### Which pressure gives Al2CoRu (P4/mmm) the lattice parameter a we want

Goal: find the pressure at which the lattice parameter a of Al2CoRu (P4/mmm) is 2.887 Å, give or take 0.002 Å. The calculations are done with r2SCAN in VASP 6.6.1. Runs can only be done at the following settings: 0, 3, 6 and 9 GPa.

The first result, at 9 GPa, is 2.875 Å. Given that pressure usually shortens the lattice parameters, and with the last value too low, the search moves on to 3 GPa. That run gives 2.901 Å. The last two runs, joined by a straight line, point to about 6.2 GPa. So we take 6 GPa, the closest available setting, which gives 2.887 Å. This falls inside the tolerance, so the search is finished.